Goal: among 9 crystals that contain indium, find one whose minimum direct gap is 3.361 eV within 0.100 eV. Method: HISS calculations in the unnamed plane-wave code, one candidate after another. Before these calculations, the structures had been relaxed with r2SCAN, which is a different method. Below, the candidates are listed together with their mean atomic mass, which is known beforehand.

```json
[
  {"candidate": "YSc2In2N5", "structure": "C2/m", "mean atomic mass (u)": 47.85},
  {"candidate": "LiInS2", "structure": "I-42d", "mean atomic mass (u)": 46.47},
  {"candidate": "AlInO3", "structure": "R32", "mean atomic mass (u)": 37.96},
  {"candidate": "KMg2InS4", "structure": "I-42m", "mean atomic mass (u)": 41.35},
  {"candidate": "GaIn4As2P3", "structure": "Imm2", "mean atomic mass (u)": 77.18},
  {"candidate": "Mg2InAgS4", "structure": "I-42m", "mean atomic mass (u)": 49.94},
  {"candidate": "Al3InP4", "structure": "Amm2", "mean atomic mass (u)": 39.96},
  {"candidate": "Al2In2BiP3", "structure": "Amm2", "mean atomic mass (u)": 73.19},
  {"candidate": "Ga4In3P7", "structure": "R3m", "mean atomic mass (u)": 60.01}
]
```

Earlier results for crystals that contain indium show that those with a higher mean atomic mass mostly have a smaller minimum direct gap. This rule guides the choice of the next candidate.

1. Candidate 1 is Al2In2BiP3, with a calculated minimum direct gap of 1.011 eV.
2. This is too low, so the next candidate should have a lower mean atomic mass. We take Mg2InAgS4, whose mean atomic mass is 49.94 u. It gives 3.326 eV.

The result lies within the tolerance around the target, which makes this crystal the answer to the search.